The task is to find the strain along [11-20] under uniaxial stress at which SiGe (R-3m) has a volume per atom of 21.952 Å³, within 0.020 Å³. For this, calculations are made with PBEsol in SIESTA 5.4.2. The choice of settings is limited, since a run can be set up only at 0, +1, +2 and +3 %.

The search is started at 0 %, where 21.684 Å³ is obtained.

A value that is too low has been obtained. As stretching a crystal usually gives it more volume, the next run is made at +1 %. This run yields 21.813 Å³.

A linear estimate from the last two runs puts the target at about +2.1 %. Since the nearest setting that can be used is +2 %, the next run is made there. It gives 21.943 Å³.

The target is therefore met within the tolerance, and the search ends here after three runs.

All runs described above are listed in the table below, in the order in which they were made.

| strain (%) | volume per atom (Å³) |
|---|---|
| 0 | 21.684 |
| 1 | 21.813 |
| 2 | 21.943 |